Which of 8 crystals of space group P-4m2 that contain bismuth has a Young's modulus of 53.54 GPa, within 2.00 GPa? To answer this, candidates are calculated one after another using PET-MAD-S 1.6 in UPET. The volume per atom of each candidate is known from earlier calculations and is listed below.

| candidate | volume per atom (Å³) |
|---|---|
| In5TlBi6 | 30.8 |
| Rb3KBi8 | 36.9 |
| AlInBi2 | 35.2 |
| RbK3Bi8 | 36.3 |
| GaInBiAs | 30.1 |
| AlGaBi2 | 32.3 |
| Cs2AgBiSb2 | 39.9 |
| Al4Bi3As | 29.8 |

Among crystals of space group P-4m2 that contain bismuth, a larger volume per atom has mostly gone with a lower Young's modulus in earlier results. This trend is used to choose which candidate to try.

1. The search starts with Al4Bi3As, which gives 73.38 GPa.
2. This is too high, so a crystal with a larger volume per atom comes next: AlGaBi2, whose volume per atom is 32.3 Å³. It gives 59.68 GPa.
3. With the value above the target, a candidate with a larger volume per atom is needed, and AlInBi2 (35.2 Å³) gives 54.01 GPa.

The result is within tolerance of the target, which identifies this as the crystal sought.